### Screening sheets that contain magnesium for a target energy above the bulk

This search identifies, among 10 sheets that contain magnesium, a crystal whose energy above the bulk equals 0.285 J/m² within 0.010 J/m², calculating one candidate at a time (MACE-MPA-0+D3(BJ), MACE). From earlier calculations, the candidates have the following mean nearest-neighbour distances:

```json
[
  {"candidate": "MgPbO2", "form": "single layer", "mean nearest-neighbour distance (Å)": 2.11},
  {"candidate": "CaMg2I6", "form": "single layer", "mean nearest-neighbour distance (Å)": 2.95},
  {"candidate": "Mg4I5Br3", "form": "single layer", "mean nearest-neighbour distance (Å)": 2.79},
  {"candidate": "MgIn2Se4", "form": "2 layers", "mean nearest-neighbour distance (Å)": 2.58},
  {"candidate": "MgI2", "form": "single layer", "mean nearest-neighbour distance (Å)": 2.93},
  {"candidate": "Mg2ZnCl6", "form": "2 layers", "mean nearest-neighbour distance (Å)": 2.49},
  {"candidate": "MgCdCl4", "form": "single layer", "mean nearest-neighbour distance (Å)": 2.55},
  {"candidate": "MgCl2", "form": "4 layers", "mean nearest-neighbour distance (Å)": 2.51},
  {"candidate": "MgSn5O6", "form": "single layer", "mean nearest-neighbour distance (Å)": 2.13},
  {"candidate": "MgSn3O4", "form": "single layer", "mean nearest-neighbour distance (Å)": 2.10}
]
```

Earlier results show that sheets that contain magnesium with a larger mean nearest-neighbour distance mostly have a lower energy above the bulk. The selection follows this trend. MgI2 is tried first, with an energy above the bulk of 0.198 J/m². Too low. A smaller mean nearest-neighbour distance is needed, so Mg4I5Br3 (mean nearest-neighbour distance 2.79 Å) is calculated, giving 0.191 J/m². The step to Mg4I5Br3 went the wrong way, showing that the mean nearest-neighbour distance is not all that counts. We continue. Since the value lies below the target, we turn to MgIn2Se4, whose mean nearest-neighbour distance is smaller at 2.58 Å. It gives 0.280 J/m². This crystal meets the target of 0.285 J/m², ending the search after three runs.